## Identification of a crystal with a prescribed maximum zone-centre phonon frequency without LO shift among crystals that contain lithium

To identify which of 11 crystals that contain lithium reaches a maximum zone-centre phonon frequency without LO shift of 403.6 cm⁻¹ within 20.0 cm⁻¹, the maximum zone-centre phonon frequency without LO shift is calculated candidate by candidate with PBEsol as implemented in VASP 6.6.1. The mean atomic mass is already known for each candidate and is listed in the following table.

\begin{tabular}{lrr}
\hline
candidate & structure & mean atomic mass (u) \\
\hline
LiGa2Rh & Heusler & 62 \\
LiHfPd2 & Heusler & 100 \\
Li3Al2 & R-3m & 15 \\
LiAlS2 & P6\_3/mmc & 25 \\
Na3LiCl4 & P-43m & 27 \\
LiNiBC & P4/nmm & 22 \\
NaLiMoSnO6 & R3 & 34 \\
LiIn2AgSe4 & I-4 & 83 \\
Li5AsO & F-43m & 18 \\
Na3LiI4 & P-43m & 73 \\
LiAlS2 & P3m1 & 25 \\
\hline
\end{tabular}

The choice of candidates was guided by earlier results for crystals that contain lithium, according to which those with a higher mean atomic mass mostly show a lower maximum zone-centre phonon frequency without LO shift.

A value of 660.0 cm⁻¹ is found for the first candidate, LiAlS2 (P6_3/mmc). This result is too high, so a crystal with a higher mean atomic mass is taken next: LiGa2Rh, with a mean atomic mass of 62 u. It gives 395.6 cm⁻¹. The target of 403.6 cm⁻¹ is reached within the tolerance, and the search was completed after two runs with this crystal.